This section determines the pressure required for Si2GeC2 (R3m) to reach a lattice parameter c of 51.4269 Å within 0.0900 Å. All runs were performed in VASP at the rev-vdW-DF2 level. Runs can be carried out at 0, 1.5, 3, 4.5 and 6 GPa and at no other settings.

The search was started at 0 GPa, where a value of 53.2405 Å was obtained. Because pressure usually shortens the lattice parameters, a result that is too high indicates on which side the next setting lies. 1.5 GPa was therefore run, giving 52.3423 Å.

A straight line through the last two runs reaches the target at about 3.0 GPa. The nearest available setting, 3 GPa, gave 52.0031 Å. Joining the last two results by a straight line puts the target at roughly 5.5 GPa. At 6 GPa, the nearest available setting, the result was 51.4570 Å. The required value of 51.4269 Å is reproduced within the tolerance. No further settings were tried.

The runs are summarised below in chronological order.

\begin{tabular}{lr}
\hline
pressure (GPa) & c (Å) \\
\hline
0 & 53.2405 \\
1.5 & 52.3423 \\
3 & 52.0031 \\
6 & 51.4570 \\
\hline
\end{tabular}